## Adjusting biaxial strain in its plane to bring MoSe2 (single layer) to a target minimum direct gap

For MoSe2 (single layer) I look for the biaxial strain in its plane that brings the minimum direct gap to 1.72 eV, give or take 0.01 eV, using HSE06@PBE in GPAW. Structure relaxation was done earlier, with r2SCAN. Runs are possible at 0, +0.75, +1.5 and +2.25 % only, so I have to work with those points.

I start at 0 %, which gives 1.89 eV. Result of the first run too high, and that run used the extreme setting at its end of the range. So I can only move one way. +1.5 % gives 1.72 eV. This is close enough to 1.72 eV, and the search ends.